The task is to find which of 9 crystals of space group P4_2/nmc has a lattice parameter a of 3.6992 Å, within 0.0400 Å. The lattice parameter a is calculated for one candidate at a time with PBE+D3(BJ) in GPAW.

The table below gives the known mean atomic mass for every candidate.

```
candidate  mean atomic mass (u)
ZnCl2                      45.4
CdCl2                      61.1
GeSe2                      76.9
GeTe2                     109.3
ZrS2                       51.8
GeO2                       34.9
HgI2                      151.5
GeS2                       45.6
SiS2                       30.7
```

Earlier results for crystals of space group P4_2/nmc show that those with a higher mean atomic mass mostly have a larger lattice parameter a. The search uses this to choose the next candidate. The first candidate is SiS2, with a lattice parameter a of 3.3548 Å. The result is too low, so the next candidate has a higher mean atomic mass: ZrS2, with 51.8 u. It gives 4.3685 Å. Linear estimate from the last two results: a mean atomic mass of about 37.9 u. Nearest candidate left: GeO2, with 34.9 u, giving 3.0580 Å. The last two results define a straight line that meets the target at a mean atomic mass of about 43.2 u. The nearest remaining candidate, ZnCl2 at 45.4 u, yields 3.6721 Å. With this value inside the tolerance, the crystal is the one sought, and the workflow finishes after four runs.